### Finding the biaxial strain in the (001) plane that gives BaSrTi2O6 (Fm-3m) the wanted volume per atom

We want the biaxial strain in the (001) plane at which BaSrTi2O6 (Fm-3m) has a volume per atom of 13.579 Å³, within 0.040 Å³. The calculations for this are done with PBE in CP2K. For this question, the runs are limited to 0, +1.5, +3 and +4.5 %. Other settings cannot be computed here.

The first run, at 0 %, gives 12.766 Å³. The value so far is too low. Since stretching a crystal usually gives it more volume, the next run uses +1.5 %, and it gives 13.024 Å³. A linear estimate based on the last two runs points to about +4.7 %. At +4.5 %, the nearest available setting, the result is 13.575 Å³. That is close enough to the target of 13.579 Å³, so the search stops here after three runs.